**Finding the share of Ga replaced by Re that gives GaN (wurtzite) the wanted lattice parameter a**

Using r2SCAN in the unnamed plane-wave code, I searched for the share of Ga replaced by Re at which the lattice parameter a of GaN (wurtzite) equals 3.197 Å, within a tolerance of 0.001 Å. Please keep in mind that the runs are restricted to 0, 2.78, 4.17 and 6.25 %.

The first run, at 6.25 %, gave 3.203 Å.

With the extreme setting of the first run giving too high a result, every remaining candidate lay on a single side of it. Of these, 2.78 % was tried next, and the calculation returned 3.192 Å.

Drawing a straight line through the last two results, one arrives at about 4.4 %. The closest setting available is 4.17 %, and it gave 3.196 Å.

As this is within the tolerance, no further runs were needed. The search took three runs in total.